### Adjusting the biaxial strain in its plane to set the minimum direct gap of Sn3PbSe2S2 (single layer)

For Sn3PbSe2S2 (single layer), we searched for the biaxial strain in its plane yielding a minimum direct gap of 1.074 eV within 0.005 eV, with each run calculated at the PBEsol level in VASP 6.6.1. Runs can be carried out only at -1.5, -0.75, 0, +0.75 and +1.5 %, with no intermediate settings.

Starting at 0 %, we obtain 1.099 eV.

With the value above the target and only one point available, we added a run at -1.5 %, which yields 1.062 eV.

The linear estimate based on the last two runs is about -1.01 %, and the closest setting that can be used, -0.75 %, gives 1.074 eV.

The value is within the tolerance, which ends the search.